The aim of this search is to find the biaxial strain in the (001) plane at which the density of NiPt2IrSi4 (Pm) reaches 11.378 g/cm³, within 0.030 g/cm³. Each setting is checked by a calculation with PET-OMat-S in UPET. Runs are possible only at the following settings: -4.5, -3, -1.5 and 0 %.

Starting at −1.5 %, the workflow obtains 11.053 g/cm³.

It is known that stretching a crystal usually lowers its density. With the value so far too low, the workflow continues on the side this indicates and calculates −4.5 %, which yields 11.384 g/cm³.

The value is close enough to the target, and the workflow ends the search at this point.